### Looking through crystals that contain aluminium for a target formation energy

The question was which of 13 crystals that contain aluminium comes to a formation energy of -0.5520 eV/atom, within 0.0400 eV/atom. I calculated the formation energy one candidate at a time with PET-OMat-S in UPET. Each candidate's mean nearest-neighbour distance was already available from earlier calculations, and the table below lists them.

| candidate | structure | mean nearest-neighbour distance (Å) |
|---|---|---|
| NbCrAlC | P-6m2 | 2.241 |
| Al6CoNi3 | P3m1 | 2.432 |
| TiAlCu2 | P4/mmm | 2.593 |
| Sc3AlN4 | Cmmm | 2.187 |
| Al4RuOs | Pmc2_1 | 2.592 |
| Li2AlAg | F-43m | 2.731 |
| AlIn7Sb2As6 | Pm | 2.654 |
| Ta5AlC6 | P-3m1 | 2.220 |
| Al3Pt | Cmmm | 2.628 |
| Al2NiS4 | C2/m | 2.381 |
| Al3In5N8 | Cm | 1.988 |
| AlInTlAs3 | Cm | 2.559 |
| Al5GaN6 | P3m1 | 1.911 |

Earlier results for crystals that contain aluminium show that those with a larger mean nearest-neighbour distance mostly have a higher formation energy, and I used this to guide the choice.

To begin with I took Li2AlAg, which gave -0.2599 eV/atom. This was too high, which called for a smaller mean nearest-neighbour distance. I chose Al4RuOs at 2.592 Å, and the result was -0.5380 eV/atom. That matches -0.5520 eV/atom, so this crystal is the one the search was after.